**Finding a match for a specified band gap among crystals of space group P1**

To find a crystal among 12 crystals of space group P1 whose band gap equals 3.73 eV within 0.20 eV, we calculated the band gap candidate by candidate using r2SCAN in VASP 6.6.1. The geometries underlying these results were relaxed with PBEsol in a preceding step.

As a guide to the search, the table below lists the mean atomic mass of each candidate, which is already known.

| candidate | mean atomic mass (u) |
|---|---|
| ScInSiGeO7 | 33.9 |
| Pd4TeSeS6 | 68.7 |
| Hg4Te2SeS | 146.1 |
| HfSiSnO6 | 46.8 |
| Hf2TiNbO8 | 52.1 |
| Sn6TeSe3S4 | 86.1 |
| HfSi2Ge2SnN8 | 43.6 |
| Si4SnC | 40.5 |
| Ba4SiGe3O12 | 49.4 |
| Al10Sb5As4P | 60.5 |
| Na2CaZrO4 | 30.2 |
| Sn6Te3SeS4 | 93.0 |

The choice of candidates was guided by earlier results for crystals of space group P1, in which a higher mean atomic mass mostly goes together with a smaller band gap.

The first candidate, Hg4Te2SeS, gives a band gap of 0.00 eV. This is below the target, so we turned to a crystal with a lower mean atomic mass, namely Sn6TeSe3S4 (86.1 u), which gives 0.00 eV. The value falls short of the target, and we therefore selected Na2CaZrO4, whose mean atomic mass of 30.2 u is lower. Its calculation gives 3.88 eV. This candidate is accordingly the crystal in question, which brought the search to an end.